# Finding the pressure that gives Ba3Sn2Te7 (I4/mmm) a chosen density

This section follows a search for the pressure at which the density of Ba3Sn2Te7 (I4/mmm) equals 5.679 g/cm³ within 0.020 g/cm³, using r2SCAN in the unnamed code. The calculations can only be run at the following settings: 0, 0.5, 1 and 2 GPa.

We start at 2 GPa and obtain 5.912 g/cm³.
As pressure raises the density, and the present value is too high, the search moves towards 0.5 GPa. With this setting we obtain 5.678 g/cm³.
This result is close enough to the target of 5.679 g/cm³, and the search stops after two runs.